Finding the pressure that gives H7C11N (P2_1/c) a set minimum direct gap

At which pressure does the minimum direct gap of H7C11N (P2_1/c) come to 2.273 eV, within 0.010 eV? We find out with r2SCAN+rVV10 in VASP. HSE06+D3 provides the relaxed structures. The calculations here start from them. We restrict the search to the settings we can compute, which are 0, 1, 2 and 4 GPa.

At 4 GPa the calculation gives 2.133 eV. With the first run placed at the extreme end of the range and its result too low, the search could only move in one direction. 1 GPa was therefore tried next, giving 2.270 eV. This meets the target of 2.273 eV. The search ends.